For ZrO2 (Pca2_1), the volume per atom depends on the biaxial strain in the (001) plane. We look for the setting that gives 11.06 Å³, within 0.01 Å³, using PET-OMAD-S in UPET 0.3.1. Runs can only be made at -1, -0.5, 0, +0.5 and +1 %.

We start at +0.5 %. The result is 11.28 Å³. Here the result is too high. Since stretching a crystal usually gives it more volume, we can tell where to look rather than guess. The next run uses 0 %, and it yields 11.21 Å³.

From the last two points, a straight line predicts the target at roughly -1.07 %. At -1 %, the nearest available setting, we get 11.06 Å³. This meets the target of 11.06 Å³ within the tolerance. The search took three runs.